We want to find, among 10 crystals of space group P2_13 that contain selenium, a crystal with a lattice parameter a of 5.771 Å, allowing 0.030 Å either way. The lattice parameter a is calculated one candidate after another with PBEsol in VASP.

Each candidate is listed below together with its mean atomic mass, which is known beforehand.

| candidate | mean atomic mass (u) |
|---|---|
| PdSbSe | 102.4 |
| PdBiSe | 131.5 |
| MoSeO | 63.6 |
| NbPdSe | 92.8 |
| NiAsSe | 70.9 |
| ZrSeS | 67.4 |
| PdAsSe | 86.8 |
| IrAsSe | 115.4 |
| GeSeO | 55.9 |
| PtBiSe | 161.0 |

For crystals of space group P2_13 that contain selenium, earlier results indicate that mean atomic mass and lattice parameter a mostly rise together: those with a higher mean atomic mass tend to have a larger lattice parameter a. We let this steer the search.

For IrAsSe, our first candidate, the result is 5.944 Å.

We are above the target and therefore move to a lower mean atomic mass. For NbPdSe, at 92.8 u, we find 6.074 Å.

The step to NbPdSe went against the rule of thumb and away from the target. The mean atomic mass alone does not settle the matter, so we go on. Since the result is too high, we choose MoSeO, whose mean atomic mass of 63.6 u is lower. The calculation gives 5.566 Å.

Joining the last two results by a straight line, we expect the target near a mean atomic mass of 75.4 u. The closest remaining candidate is NiAsSe, at 70.9 u, which yields 5.781 Å.

With this result the search ends, since the crystal matches the target of 5.771 Å.